At which biaxial strain in the (0001) plane does the minimum optical phonon frequency of CaGaGeH (P3m1) come to 130.9 cm⁻¹, within 0.7 cm⁻¹? The question is addressed by calculations with PBE, carried out in VASP. Because the runs were restricted to -1, 0, +1 and +2 %, intermediate settings are not considered here.

A first calculation is made at 0 % and gives 135.0 cm⁻¹.

A second run at +1 % serves to find the direction, as the first value is too high. This run yields 130.7 cm⁻¹.

The result is close enough to the target value of 130.9 cm⁻¹, so the search ends after two runs.